The search covers 10 crystals of space group R3m and seeks an effective hole mass of 0.8 mₑ, within 0.1 mₑ. Each step is one WC calculation in SIESTA 5.4.2. Structures had been relaxed with PBEsol before these calculations.

From earlier calculations, the candidates have the following band gaps:

| candidate | band gap (eV) |
|---|---|
| ScB4N5 | 1.340 |
| Y2ScInN4 | 0.759 |
| AlBiO3 | 0.715 |
| MgAlInO4 | 2.535 |
| Si4GeC5 | 1.106 |
| MgCd4Te2Se3 | 0.404 |
| GaIn4P5 | 0.547 |
| Al4GaAs2P3 | 0.996 |
| AlGaO3 | 2.643 |
| Ga5As4P | 0.721 |

Since earlier results for crystals of space group R3m mostly pair a larger band gap with a larger effective hole mass, the search is guided by the band gap.

The first candidate is MgAlInO4. Its effective hole mass comes out as 2.5 mₑ.

The result is above the target. A smaller band gap is needed, so Al4GaAs2P3 (0.996 eV) comes next and gives 0.3 mₑ.

Drawing a straight line through the last two results gives a band gap of about 1.346 eV. The closest remaining crystal is ScB4N5, at 1.340 eV, with 0.8 mₑ.

That is the crystal we were looking for, found after three runs.